Which of the 9 crystals of space group Pmm2 has a longitudinal speed of sound of 4.30 km/s, to within 0.10 km/s? The longitudinal speed of sound is calculated for one candidate at a time with MACE-MPA-0 in MACE.

Each candidate's mean nearest-neighbour distance has already been calculated. The values are summarised in the table below.

\begin{tabular}{lr}
\hline
candidate & mean nearest-neighbour distance (Å) \\
\hline
Zn2Cd2Te2SeS & 2.562 \\
TaVN2 & 2.135 \\
MnCoNiPd & 2.517 \\
FeCo2Ni4Cu & 2.491 \\
ZrTiCr2N4 & 2.068 \\
TaPt2Mo & 2.759 \\
ZrPtSiGe & 2.608 \\
GaIn3Sb4 & 2.776 \\
NiCu5Sn2 & 2.627 \\
\hline
\end{tabular}

For crystals of space group Pmm2, earlier calculations indicate that a lower longitudinal speed of sound mostly accompanies a larger mean nearest-neighbour distance. The candidates are ranked accordingly.

For the first candidate, ZrTiCr2N4, the result is 7.17 km/s.

Too high. The next choice is NiCu5Sn2, whose mean nearest-neighbour distance of 2.627 Å is larger, and it yields 4.33 km/s.

The value is close enough to 4.30 km/s, so this is the crystal required.